# TaFeP2I2 (P-6m2): finding the biaxial strain in the (0001) plane that gives the wanted in-plane stress

At what biaxial strain in the (0001) plane does the in-plane stress of TaFeP2I2 (P-6m2) reach 1.93 GPa, within 0.20 GPa? We answer this with PBE+D3(BJ) calculations in VASP. Keep the available settings in mind. They are -1.6, -0.8, +0.8 and +1.6 %, and nothing in between.

Our first setting is +0.8 %. It gives 1.20 GPa. The last value was too low. Since more stretching needs more tensile stress, the right move is toward +1.6 %. The result there is 2.03 GPa.

The search ends here, after two runs, since this result meets the target within the tolerance. Between the runs, interpolation gives about +1.504 % for exactly 1.93 GPa.